Biaxial strain in the (0001) plane as a route to a target minimum direct gap in LuYO3 (P3m1)

Task: find the biaxial strain in the (0001) plane that gives LuYO3 (P3m1) a minimum direct gap of 3.88 eV, within 0.01 eV. The answer comes from PBEsol calculations done in GPAW. The structures were relaxed with a different method, PBE, before these calculations. A run can be set up at -3, -1.5, 0, +1.5 and +3 %, but not at any other setting.

The first run, at −3 %, gives 4.06 eV.

The result of the first run, taken at an end of the available settings, is too high. This leaves the settings on one side only. With 0 %, the calculation gives 3.93 eV.

A linear estimate from the last two runs points to about +1.2 %. The closest setting on offer is +1.5 %. It gives 3.88 eV.

This result is close enough to the target, so no further run is needed.